### Screening crystals that contain magnesium by refractive index at 589 nm with excitons

Which of 11 crystals that contain magnesium has a refractive index at 589 nm with excitons of 2.40, within 0.02? This is found by calculations with G0W0+BSE in VASP, one candidate at a time. Relaxation of the structures was done beforehand, with HSE06.

Known values of mean atomic mass are given for all candidates in the following table.

```
candidate          mean atomic mass (u)
MgS (wurtzite)                       28
MgS (rock salt)                      28
Mg3ZnC4N8 (R-3m)                     19
MgZnC2N4 (P2/m)                      21
MgS (zinc blende)                    28
MgS (NiAs type)                      28
MgZn3C4N8 (R-3m)                     24
MgSiO3 (Cmcm)                        20
La2MgSiO6 (R-3)                      43
Mg2SiGeO6 (C2/m)                     25
Mg4Te3S (Cm)                         64
```

Earlier results are available for crystals that contain magnesium. They show that those with a higher mean atomic mass mostly have a higher refractive index at 589 nm with excitons, and the candidates are chosen accordingly. The search begins with La2MgSiO6. It gives 2.09. This is too low. So a crystal with a higher mean atomic mass is taken next: Mg4Te3S, with 64 u. It gives 2.40. This crystal meets the requirement. The search is finished after two runs.